Exercise: the biaxial strain in the (001) plane that gives TiN (rock salt) a chosen volume per atom

Problem: for TiN (rock salt), which biaxial strain in the (001) plane brings the volume per atom to 9.753 Å³ within 0.030 Å³? Each trial is a PBE calculation in Quantum ESPRESSO. Only the settings 0, +1.2, +2.4 and +3.6 % can be used for runs.

A first run at 0 % yields 9.579 Å³. So far the result is too low, and stretching a crystal usually gives it more volume. This points to +1.2 %, which gives 9.757 Å³. This matches 9.753 Å³ within the tolerance, which ends the search.